A search was undertaken among 12 films that contain arsenic for an ionisation energy of 7.480 eV, within 0.020 eV. Candidates are treated individually, with PBEsol in VASP.

Earlier calculations give the following values of the mean nearest-neighbour distance for the candidates.

| candidate | crystal structure | film | mean nearest-neighbour distance (Å) |
|---|---|---|---|
| Ga2In3As3P2(11-20) | R3m | 4.1 Å | 2.4400 |
| Al4SbAs2P(11-20) | R3m | 8.1 Å | 2.4337 |
| AlInAsP(010) | Cc | 12.2 Å | 2.4249 |
| CdGeAsP(11-20) | R3m | 4.1 Å | 2.3324 |
| HfCdAs2O8(100) | I-4m2 | 10.3 Å | 1.7922 |
| Al2SbAs(11-20) | R3m | 12.6 Å | 2.5053 |
| Al3SbAsP(010) | Cm | 8.2 Å | 2.4151 |
| AlInAs2(11-20) | P3m1 | 4.1 Å | 2.4572 |
| BAs(110) | – | 14 Å, As at the surface | 2.0446 |
| SrCd2As2(10-11) | P-3m1 | 6.8 Å | 2.7398 |
| Ga2InAsP2(010) | Cm | 4.0 Å | 2.3500 |
| In5As2P3(100) | I-4m2 | 6.3 Å | 2.5596 |

Earlier results for films that contain arsenic show that those with a larger mean nearest-neighbour distance mostly have a lower ionisation energy, and this guides the choice of candidates.

1. The first candidate is In5As2P3(100), whose ionisation energy comes out as 5.046 eV.
2. Since the value falls short of the target, the next candidate was chosen with a smaller mean nearest-neighbour distance. This is HfCdAs2O8(100), at 1.7922 Å, and the result was 7.484 eV.

This crystal is therefore the one sought, and the search is concluded after two runs.